The aim of this search is to find the share of Ge replaced by Ga at which the density of Ni3Ge (Cu3Au type) reaches 9.311 g/cm³, within 0.008 g/cm³. Each run is an r2SCAN calculation in the unnamed code. The set of settings for which runs can be carried out is fixed to 0, 33.3, 66.7 and 100 %.

A first run is made at 66.7 %. It gives 9.259 g/cm³. This is below the target, and a single run does not show which way to move, so a second run is made at 100 %. It gives 9.209 g/cm³.

A straight line through the last two runs reaches the target at about 32 %. The nearest available setting is 33.3 %, which gives 9.316 g/cm³. With this result inside the tolerance, the workflow stops, having used three runs in total.